For CsRbTeI6 (F-43m), the aim is a density of 4.88 g/cm³ within 0.01 g/cm³. The strain along [001] under uniaxial stress is varied, and each setting is calculated with LDA in CP2K. Only the settings 0, +1.5, +3 and +4.5 % were available for the runs.

The first run, at 0 %, gives 4.96 g/cm³. With the value too high, the choice of the next setting follows from the fact that stretching a crystal usually lowers its density. Accordingly, +3 % is tried next, and it yields 4.91 g/cm³. From a straight line through the latest two values, the target falls at roughly +4.8 %. Running the nearest setting, +4.5 %, gives 4.88 g/cm³. This lies within the tolerance, which completes the search.